Among 14 crystals that contain oxygen, the aim was to find one whose volume per atom is 12.5 Å³, give or take 0.3 Å³. Each candidate was calculated in turn with PBEsol, using VASP 6.6.1. Here are the candidates with their mean atomic mass, which we already know:

| candidate | structure | mean atomic mass (u) |
|---|---|---|
| InHgSnO4 | Pmc2_1 | 71.16 |
| NaSbO2 | R-3m | 44.19 |
| BaHf2PbO6 | Amm2 | 79.75 |
| Ag2GePbO4 | P-6m2 | 69.95 |
| WGeO5 | Amm2 | 48.07 |
| Na3ClO | Pm-3m | 24.08 |
| LuYAl2O6 | I-42m | 41.38 |
| LaEuTi2O6 | P4/mmm | 48.26 |
| BiVO4 | Cmmm | 53.99 |
| ZnCr2O4 | spinel | 33.34 |
| Si3SnO8 | Imm2 | 27.58 |
| Ti2Mn3NiO8 | R-3m | 31.95 |
| Ag8SO3 | P-42m | 78.58 |
| La3ScO6 | Cm | 55.77 |

Past results for crystals that contain oxygen show the mean atomic mass and volume per atom rising together for the most part, with a higher mean atomic mass generally meaning a larger volume per atom. That shaped the order of the search. Ag8SO3 was calculated first and gave a volume per atom of 18.9 Å³. Too high, so I moved to a crystal with a lower mean atomic mass, namely LuYAl2O6 (41.38 u), which gave 9.8 Å³. Drawing a straight line through the two latest results gives about 52.42 u for the mean atomic mass. BiVO4, at 53.99 u, is the nearest of the remaining crystals, and its result was 12.7 Å³. This crystal fits the target, so no further candidates needed checking.